### The mean nearest-neighbour distance of GaS (single layer) as a function of biaxial strain in its plane

The question is which biaxial strain in its plane gives GaS (single layer) a mean nearest-neighbour distance of 2.3782 Å, within 0.0020 Å. Runs at several settings with WC in SIESTA answer it. For reference, the available settings are -1.2, 0, +1.2 and +2.4 %, and no others.

The first run, at 0 %, gives 2.3532 Å. A value that is too low calls for a change of setting, and stretching a crystal usually moves its atoms apart. The next choice is +1.2 %, with a result of 2.3659 Å.

A linear estimate from the last two runs puts the target near +2.4 %. The closest setting that can be used is +2.4 %, and it gives 2.3789 Å. This lies within the tolerance, so the search ends after three runs.